For Co6NiPt (P-6m2), the question was at which strain along [11-20] under uniaxial stress its volume per atom would equal 11.445 Å³, to within 0.008 Å³. Runs with PET-OMat-S in UPET 0.3.1 were made to answer it. The calculations were restricted to the settings -1, 0, +1 and +2 %, and no other values were accessible.

The search began at +2 %, which gave 11.618 Å³. Because stretching a crystal usually gives it more volume, and the value obtained so far was too high, the appropriate next setting was +1 %. It gave 11.566 Å³. Drawing a straight line through the last two results placed the target near −1.3 %. The closest setting available was −1 %, and it gave 11.448 Å³. The search was therefore finished, having reached 11.445 Å³ within the tolerance.